In this example we had 10 crystals that contain aluminium and wanted to find one with an elastic constant C11 of 404.0 GPa, within 10.0 GPa. We calculated the elastic constant C11 with PET-OMat-S in UPET 0.3.1, one candidate at a time.

The volume per atom of each candidate was already known from earlier calculations. We listed these values in the table below.

```json
[
  {"candidate": "ThAl2Au2 (P4/nmm)", "volume per atom (Å³)": 20.38},
  {"candidate": "Al5Ga5C6N2 (P3m1)", "volume per atom (Å³)": 11.96},
  {"candidate": "Al2Pt (I4/mcm)", "volume per atom (Å³)": 16.39},
  {"candidate": "NbAlCN (P4/mmm)", "volume per atom (Å³)": 10.42},
  {"candidate": "Al4GaN5 (R3m)", "volume per atom (Å³)": 10.87},
  {"candidate": "Zn2AlCuSe4 (I-42m)", "volume per atom (Å³)": 22.88},
  {"candidate": "ZnAlGa (R-3m)", "volume per atom (Å³)": 18.46},
  {"candidate": "Sc5Al2N7 (R-3m)", "volume per atom (Å³)": 10.65},
  {"candidate": "TiAlNiRu (P4mm)", "volume per atom (Å³)": 13.55},
  {"candidate": "AlAgHg2S4 (I-42m)", "volume per atom (Å³)": 24.20}
]
```

Among crystals that contain aluminium, a larger volume per atom had mostly gone together with a lower elastic constant C11 in earlier results. This pattern helped us decide which candidate to try.

Our first calculation was for Zn2AlCuSe4, which gave 83.8 GPa.

Since the value was too low, the next candidate needed a smaller volume per atom. We took Al5Ga5C6N2 (11.96 Å³), which gave 299.2 GPa.

The last value was too low, so we looked for a smaller volume per atom. With 10.42 Å³, NbAlCN fit, and it gave 471.2 GPa.

We drew a straight line through the last two results. It reached the target at a volume per atom of about 11.02 Å³, so we took Al4GaN5, the closest remaining candidate at 10.87 Å³. It gave 380.8 GPa.

The result was below the target. We therefore picked Sc5Al2N7, with a smaller volume per atom of 10.65 Å³, and got 407.8 GPa.

Since this matched the target of 404.0 GPa closely enough, we had found the crystal we wanted.